Among 12 crystals of four elements, we look for a formation energy of -0.57 eV/atom within 0.10 eV/atom, calculating one candidate after another with PBEsol in VASP. For each candidate, the volume per atom is known from earlier calculations and is shown below.

| candidate | volume per atom (Å³) |
|---|---|
| Zr2SiGeO8 (Pm) | 10.7 |
| Ga4Te2SeS3 (Cm) | 25.9 |
| Mg2SiPbP4 (I-4) | 23.4 |
| ScAlB2N4 (P-42m) | 8.8 |
| TiV2MoN4 (P3m1) | 9.0 |
| Al6Co2RhRu3 (P2/m) | 12.6 |
| TiSnPb2O6 (Fm-3m) | 12.8 |
| Ga2InAsP2 (I-4m2) | 22.7 |
| HfV2WN4 (P3m1) | 9.6 |
| TiTa2VSi8 (Cm) | 14.1 |
| SrCaHf2O6 (Fm-3m) | 13.6 |
| CoNiRu2Si8 (Cm) | 13.5 |

Earlier results for crystals of four elements show that those with a larger volume per atom mostly have a higher formation energy. This guides the choice of candidates. The calculation for Ga2InAsP2, the first candidate, yields a formation energy of -0.29 eV/atom. Too high. The next choice is TiTa2VSi8, whose volume per atom of 14.1 Å³ is smaller, and its result is -0.44 eV/atom. Since the value is above the target, we turn to CoNiRu2Si8, with a smaller volume per atom of 13.5 Å³. It returns -0.50 eV/atom. This is within the tolerance, so this crystal is the one sought.